At what strain along [001] under uniaxial stress does WMoSe2S2 (Cm) have a volume per atom of 18.76 Å³, within 0.02 Å³? PBE+D3(BJ) runs in GPAW are used to find out. At 0, +1.2, +2.4 and +3.6 % a run is possible, and at no other setting.

At +1.2 %, the first result is 18.64 Å³.

So far the result is too low, and stretching a crystal usually gives it more volume. That points to +3.6 %, which gives 18.89 Å³.

By a linear estimate, the target lies near +2.4 %. The next run uses the nearest setting, +2.4 %, and returns 18.77 Å³.

This lies within the tolerance. Done in three runs.